The volume per atom of HfTiO4 (Pc) depends on the strain along [001] under uniaxial stress, and PET-OMat-S runs in UPET 0.3.1 are used to find where it reaches 10.888 Å³, within 0.008 Å³. The workflow accepts -1.5, -0.75, 0, +0.75 and +1.5 % as settings and no others.

A first calculation at 0 % gives 10.965 Å³. It is known that stretching a crystal usually gives it more volume. As the value so far is too high, -0.75 % is the appropriate next setting. It yields 10.925 Å³.

Drawing a straight line through the last two results puts the target near -1.44 %. The next run uses -1.5 % and gives 10.886 Å³. That lies within the tolerance, which ends the search.